Which of 11 crystals that contain bromine has a band gap of 4.5 eV, within a tolerance of 0.2 eV? To answer this, the band gap of individual candidates is calculated in turn with LDA in Elk 10.4.9. The calculations were performed on crystal structures that had first been relaxed with r2SCAN. The following table lists the known mean atomic mass of each candidate.

| candidate | mean atomic mass (u) |
|---|---|
| CsCaBr3 (cubic perovskite) | 82.54 |
| CsSnI2Br (P4/mmm) | 117.06 |
| CsPbBr3 (cubic perovskite) | 115.96 |
| KInBr2 (P-3m1) | 78.43 |
| LiBr (zinc blende) | 43.42 |
| KAgBr2 (P-3m1) | 76.69 |
| CsBr (CsCl type) | 106.41 |
| AuBr (rock salt) | 138.44 |
| CsSnBrCl2 (P4/mmm) | 80.48 |
| CsSnIBrCl (Pmmm) | 98.77 |
| Cs3YBr6 (Fm-3m) | 96.71 |

The choice of candidates draws on earlier results for crystals that contain bromine, which indicate that a higher mean atomic mass mostly goes together with a smaller band gap.

The search begins with KAgBr2, for which the calculation gives 1.9 eV.

Since the result falls short of the target, the next candidate is chosen with a lower mean atomic mass. This is LiBr, with a mean atomic mass of 43.42 u, and its calculation yields 4.6 eV.

This crystal is therefore the one that was sought, and the search ends after two runs.